### Finding the biaxial strain in the (111) plane that gives Cd4Te3Se (P-43m) the wanted density

Question for this entry: at which biaxial strain in the (111) plane does the density of Cd4Te3Se (P-43m) come to 5.38 g/cm³ (within 0.01 g/cm³)? I answer it with SevenNet-l3i5 runs in SevenNet 0.13.0. For this, I am restricted to runs at -1, -0.5, 0, +0.5 and +1 %.

Starting at 0 %, I get 5.44 g/cm³. The current value is too high, and stretching a crystal usually lowers its density. That points me to +0.5 %, which came out at 5.41 g/cm³.

The linear estimate from the last two runs is about +1.00 %. I used +1 %, the closest setting, and got 5.38 g/cm³. That meets the target: +1 % gives 5.38 g/cm³, after three runs in total.